At which biaxial strain in the (001) plane does the in-plane stress of TaNb2VO10 (Pm) come to -0.5 GPa, within 0.1 GPa? Calculations with PBE, run in CP2K, are used to find out. The settings open to calculation are limited to -1.5, -0.75, +0.75 and +1.5 %.

The search begins at +0.75 %, which gives 0.5 GPa.
At this stage the result is too high. It is known that more stretching needs more tensile stress, so the search moved to -1.5 %, which gave -1.1 GPa.
A linear estimate from the last two runs puts the target at roughly -0.66 %. The closest setting available is -0.75 %, and it gives -0.5 GPa.
This meets the target within the tolerance, so the search is complete after three runs.

The runs discussed, in the order in which they were done:

```
strain (%)  in-plane stress (GPa)
0.75                          0.5
-1.5                         -1.1
-0.75                        -0.5
```